Determination of the strain along [110] under uniaxial stress at which Ca3PbO (Pm-3m) attains a specified mean nearest-neighbour distance

The strain along [110] under uniaxial stress at which the mean nearest-neighbour distance of Ca3PbO (Pm-3m) reaches 2.6120 Å, within 0.0006 Å, is sought. It is determined by calculations with AM05 in SIESTA 5.4.2. Only the settings -1, 0, +1 and +2 % can be used for runs.

The first run, at +2 %, gives 2.6138 Å. So far the value is too high. It is known that stretching a crystal usually moves its atoms apart, and the search is therefore moved to +1 %, where 2.6119 Å results. Agreement with the target within the tolerance is reached, and the search is closed, two runs having been made.